We look for the biaxial strain in the (001) plane at which ZnTe (zinc blende) has a band gap of 1.901 eV, within 0.010 eV, and run G0W0@PBEsol calculations in VASP to find it. A relaxation with PBE provides the crystal structures for these calculations. We pick the answer from -1.2, 0, +1.2 and +2.4 %, because those are the only settings we can run.

We start at −1.2 % and get 1.933 eV.

Our first run sits at an extreme setting, and its value comes out too high. Only settings on one side remain, so we try 0 % next, which gives 1.907 eV. The result falls within the tolerance, and we stop after two runs.